Matching a target density among crystals of space group R3m that contain nitrogen

This search uses rVV10 in the unnamed code to calculate the density of 8 crystals of space group R3m that contain nitrogen, one at a time, until one comes to 2.27 g/cm³ within 0.10 g/cm³.

Each candidate's mean atomic mass is already available. Here they are.

```
candidate    mean atomic mass (u)
AuBiNCl                    113.85
GaBSbN                      54.08
AlGaSbN                     58.12
Au2Bi2PNCl2                115.97
In2B3As2N3                  45.39
GaInSbN                     80.08
GaInAsN                     68.37
BN                          12.41
```

Earlier results for crystals of space group R3m that contain nitrogen show that those with a higher mean atomic mass mostly have a higher density, which helps guide the choice.

For the first candidate, In2B3As2N3, the calculated density is 5.57 g/cm³. Above target. Next is BN, chosen for its lower mean atomic mass (12.41 u), and it gives 2.27 g/cm³. This is the crystal we were looking for, found after two runs.